**Finding the biaxial strain in the (100) plane that gives HfGeSn2O8 (Pmmm) the wanted volume per atom**

The question here is at which biaxial strain in the (100) plane the volume per atom of HfGeSn2O8 (Pmmm) reaches 11.86 Å³, within 0.03 Å³. We answer it with MACE-MPA-0 calculations in MACE 0.3.16. The available settings are -1.6, -0.8, 0, +0.8 and +1.6 %, and no others can be run.

At 0 %, the first calculation gives 11.97 Å³.

Given that stretching a crystal usually gives it more volume, and with the last value too high, the search moves on to -0.8 %. That run gives 11.85 Å³.

This is close enough to the target of 11.86 Å³, which ends the search after two runs.